## Setting the lattice parameter a of VFeC (P3m1) by pressure

The target is a lattice parameter a of 2.833 Å for VFeC (P3m1), within 0.001 Å. I varied the pressure and calculated each setting with PBEsol in VASP 6.6.1. The settings available to me are 0, 2, 4 and 8 GPa, and nothing in between.

At 4 GPa, the first result is 2.846 Å.

Right now the value is too high. Since pressure usually shortens the lattice parameters, I moved to 8 GPa. The value there is 2.833 Å.

This one is within the tolerance. The search is finished.